Target maximum zone-centre phonon frequency without LO shift of ScInN2 (R-3m): determination of the required strain along [0001] under uniaxial stress

For ScInN2 (R-3m), the strain along [0001] under uniaxial stress giving a maximum zone-centre phonon frequency without LO shift of 606.54 cm⁻¹ within 1.00 cm⁻¹ is located with r2SCAN calculations in the unnamed code. Results can be obtained at -1.5, 0, +1.5 and +3 % and at no intermediate or additional settings.

A first run is made at 0 %, giving 600.04 cm⁻¹. This is too low, and the direction is not yet known, so a second run is made at -1.5 %. It gives 606.02 cm⁻¹. The target of 606.54 cm⁻¹ is thus met within the tolerance, and the search is concluded after two runs.